Finding a crystal with a chosen band gap among crystals that contain indium

Which of 10 crystals that contain indium has a band gap of 1.616 eV, within 0.060 eV? We calculate the band gap for one candidate at a time. Each run uses PBEsol in Quantum ESPRESSO.

The table below lists the candidates with their known mean atomic mass.

| candidate | structure | mean atomic mass (u) |
|---|---|---|
| In4BiSbP2 | Cm | 106.5 |
| Al2Ga3InAs6 | P3m1 | 69.0 |
| ScAl2InN4 | Cm | 33.7 |
| Ga3In3Sb2P4 | P3m1 | 76.8 |
| Ga3In3Sb2As4 | P3m1 | 91.4 |
| ScInN2 | Pm | 46.9 |
| Al2InSbN4 | Pm | 43.3 |
| InAu3Se2 | Pmma | 143.9 |
| InCuPt2 | P4/mmm | 142.1 |
| InAlN2 | C2/m | 42.5 |

The choice is guided by earlier results for crystals that contain indium. In those, the mean atomic mass and the band gap mostly move in opposite directions. A higher mean atomic mass therefore points to a smaller band gap. We start with ScAl2InN4. The result is 2.039 eV. The result is above the target. The next candidate should have a higher mean atomic mass. We take ScInN2, whose mean atomic mass is 46.9 u. It gives 1.441 eV. A straight line through the last two results puts the target at a mean atomic mass of about 43.0 u. Of the remaining candidates, Al2InSbN4 comes nearest, with 43.3 u. It gives 0.190 eV. Against the rule of thumb, Al2InSbN4 moved the result away from the target. So the mean atomic mass does not explain everything. The search continues. We are below the target. Next is InAlN2, with a lower mean atomic mass of 42.5 u. Its result is 1.597 eV. This is the crystal we were looking for. The search stops here.